For LiInO2 (R-3m), the minimum optical phonon frequency depends on the strain along [0001] under uniaxial stress. Runs with PBE+D3(BJ) in CP2K 2026.2 are used to find where it equals 140.8 cm⁻¹, within 1.0 cm⁻¹. Only the settings -1.5, -0.75, 0, +0.75 and +1.5 % can be computed.

The first run, at 0 %, gives 131.2 cm⁻¹. With the value below the target, a probe at +1.5 % follows. It returns 117.4 cm⁻¹. A linear estimate from the last two runs puts the target near -1.04 %. We run at -0.75 %, the closest available setting, and obtain 138.1 cm⁻¹. The value moved toward the target without reaching it. We therefore go on to -1.5 %, which yields 144.9 cm⁻¹. The search therefore finds no suitable setting. The target of 140.8 cm⁻¹ lies between the results of the adjacent settings -1.5 % and -0.75 %. Both lie outside the tolerance. The closer one is -0.75 %, which yields 138.1 cm⁻¹. Interpolating linearly between the two gives about -1.05 %.

The following table gathers the runs just described. Their order is the order of execution.

```
strain (%),min. optical phonon at Γ (cm⁻¹)
0,131.2
1.5,117.4
-0.75,138.1
-1.5,144.9
```